I search for the biaxial strain in the (001) plane that brings the maximum zone-centre phonon frequency without LO shift of YNiBi (half-Heusler) to 195.5 cm⁻¹ ± 1.0 cm⁻¹, calculating with PBEsol in VASP. The settings I can compute are limited to -3, -1.5, 0, +1.5 and +3 %.

I start at +3 % and obtain 180.3 cm⁻¹. My first run used the setting at one end of the range, and its result came out too low. That leaves only settings on one side, so I ran +1.5 % next, which gives 181.6 cm⁻¹. The last step went the right way but not far enough, so I go on to 0 %. It gives 185.2 cm⁻¹. A straight line through the last two runs reaches the target at about −4.3 %. The nearest available setting is −3 %, which gives 205.6 cm⁻¹. Drawing a straight line through the last two results puts the target near −1.5 %. At −1.5 %, the nearest setting, I obtain 195.2 cm⁻¹. It matches the target of 195.5 cm⁻¹ within the tolerance. Search complete.